To find a crystal with a longitudinal speed of sound of 4.024 km/s, within 0.100 km/s, candidates from a set of 14 crystals of four elements are calculated one by one. The calculations use r2SCAN in VASP. The following table collects the mean nearest-neighbour distance of the candidates, as found in earlier calculations.

```
candidate     structure  mean nearest-neighbour distance (Å)
Ba2NbAlO6         Fm-3m                                2.146
CdHgSeS            Pmm2                                2.588
HfMnIrGe          F-43m                                2.665
AlGa2In3Sb6        P31m                                2.710
CsKMgSe2          P-4m2                                2.998
AlGaAsP      I2_12_12_1                                2.389
Cd2HgTeS2          P3m1                                2.601
Ca6SiSnN2         Fm-3m                                2.623
FeCoRuGe          F-43m                                2.535
CsRbCd2Br6        Fm-3m                                2.993
MgSnPbSe3          P3m1                                2.907
Al2CuAuSe4          I-4                                2.430
CaMgFeH6          F-43m                                1.750
AlGaBiAs     I2_12_12_1                                2.542
```

Among crystals of four elements, earlier results suggest that the longitudinal speed of sound mostly falls as the mean nearest-neighbour distance rises. The search uses this to choose the next candidate. First, CdHgSeS is calculated. Its longitudinal speed of sound is 3.416 km/s. The last result is too low, so a crystal with a smaller mean nearest-neighbour distance is next: Al2CuAuSe4, whose mean nearest-neighbour distance is 2.430 Å. It gives 4.034 km/s. This crystal fits the search, and no further candidates are needed.